# Searching crystals that contain phosphorus for a target minimum direct gap

The search covers 13 crystals that contain phosphorus and looks for a minimum direct gap of 1.01 eV ± 0.07 eV. Each candidate gets its own RPBE calculation in Quantum ESPRESSO 7.5. The geometries are those relaxed beforehand with PBEsol. The mean atomic mass of every candidate is already known:

```json
[
  {"candidate": "AlIn4P5 (R3m)", "mean atomic mass (u)": 64.1},
  {"candidate": "Al2AsP (R3m)", "mean atomic mass (u)": 40.0},
  {"candidate": "AlIn2P3 (P3m1)", "mean atomic mass (u)": 58.3},
  {"candidate": "Ga2AsP (R3m)", "mean atomic mass (u)": 61.3},
  {"candidate": "Rb4PBr (P-6m2)", "mean atomic mass (u)": 75.5},
  {"candidate": "CaCd2P2 (P-3m1)", "mean atomic mass (u)": 65.4},
  {"candidate": "Al2GaAs2P (P3m1)", "mean atomic mass (u)": 50.8},
  {"candidate": "Al2BP3 (I-4m2)", "mean atomic mass (u)": 26.3},
  {"candidate": "Mg2P2O7 (C2/m)", "mean atomic mass (u)": 20.2},
  {"candidate": "Al2GaP3 (I-4m2)", "mean atomic mass (u)": 36.1},
  {"candidate": "AlInAsP (Cc)", "mean atomic mass (u)": 61.9},
  {"candidate": "Ga4SbAs2P (Pmm2)", "mean atomic mass (u)": 72.7},
  {"candidate": "AlGa3P4 (P-4m2)", "mean atomic mass (u)": 45.0}
]
```

Among crystals that contain phosphorus, earlier results show that a higher mean atomic mass mostly goes with a smaller minimum direct gap. This guides the choice.

The first candidate is AlIn2P3, with a minimum direct gap of 1.34 eV. The result exceeds the target. We move to a higher mean atomic mass and pick AlInAsP (61.9 u), which gives 1.38 eV. The rule of thumb fails for AlInAsP, whose result lies further from the target. Other factors than the mean atomic mass matter too. Since the value is too high, we choose CaCd2P2, whose mean atomic mass is higher at 65.4 u. Its result is 1.06 eV. This is the crystal sought. The search takes three runs in all.